Aim: find among 11 crystals that contain aluminium one whose minimum direct gap is 4.74 eV, within 0.10 eV. Candidates are run one by one with HSE06 in the unnamed code.

For each candidate, the volume per atom from previous calculations is listed below.

\begin{tabular}{lrr}
\hline
candidate & structure & volume per atom (Å³) \\
\hline
AlCuS2 & I-42d & 18.68 \\
LuAl2BiO6 & P4/mmm & 10.14 \\
LuYAl2O6 & P4/mmm & 9.84 \\
Al2Au2SeS3 & C2 & 21.70 \\
AlGaAg2O4 & R-3m & 11.53 \\
AlGaIn2S4 & I-42m & 23.63 \\
AlIn3N4 & P-43m & 14.02 \\
Al3Si5N9O & Pbcm & 10.19 \\
Al5InSb6 & C222 & 30.21 \\
ZnAlNO & Pca2\_1 & 11.05 \\
Al2Se3 & I4\_1md & 27.99 \\
\hline
\end{tabular}

For crystals that contain aluminium, earlier data show a smaller minimum direct gap mostly accompanying a larger volume per atom. That trend informs which candidate comes next. We begin with Al2Se3. Its minimum direct gap is calculated as 3.53 eV. Too low. Moving to a smaller volume per atom, we try Al2Au2SeS3 (21.70 Å³), which gives 2.59 eV. Against expectation, Al2Au2SeS3 lands further from the target. Volume per atom is evidently not the only factor, and the search continues. As the result is below the target, the next candidate should have a smaller volume per atom. LuYAl2O6, at 9.84 Å³, comes out at 4.78 eV. This crystal is the one sought, and the search ends.